I search for the biaxial strain in the (0001) plane at which the volume per atom of AlInO3 (P6_3/mmc) comes to 10.99 Å³, accepting a deviation of 0.01 Å³. Each run is a PET-MAD-S 1.6 calculation in UPET. Only the following settings can be computed: -0.5, 0, +0.5 and +1 %.

I start at 0 %, which gives 10.87 Å³. +0.5 % is the next setting I try, because the value is too low and stretching a crystal usually gives it more volume. It yields 10.93 Å³. The straight line through the last two runs crosses the target at about +1.00 %. I therefore calculate at +1 %, the nearest setting, which yields 10.99 Å³. That is close enough to the target of 10.99 Å³, and I stop.